The question addressed here is which biaxial strain in the (0001) plane gives EuZn2Sb2 (P-3m1) a density of 7.17 g/cm³, to within 0.01 g/cm³. Runs are carried out with PBEsol in the unnamed code. Only the settings -3, -2, -1 and 0 % are available for these runs.

At −1 %, the starting point, the result is 7.01 g/cm³. The value so far is too low. Since stretching a crystal usually lowers its density, the next setting lies on the side this indicates, and −2 % gives 7.09 g/cm³. On a linear estimate from the two most recent runs, the target lies near −3.0 %. A run at −3 %, the nearest available setting, gives 7.17 g/cm³. This run, at −3 %, gives 7.17 g/cm³, which is close enough to 7.17 g/cm³. The search took three runs.